Which biaxial strain in the (001) plane gives HfTiO4 (C2/m) the wanted density

Using PBEsol in VASP, I searched for the biaxial strain in the (001) plane at which HfTiO4 (C2/m) has a density of 6.351 g/cm³, to within 0.010 g/cm³. The available runs cover -1.6, -0.8, 0, +0.8 and +1.6 % and nothing in between.

The first run, at 0 %, gives 6.408 g/cm³.

With the value too high, I used what is known from physics: stretching a crystal usually lowers its density. That pointed me to +1.6 %, and the run gave 6.299 g/cm³.

A straight line through the last two runs reaches the target at about +0.84 %. The nearest setting available is +0.8 %, which gives 6.354 g/cm³.

That is within the tolerance, so I ended the search here after three runs.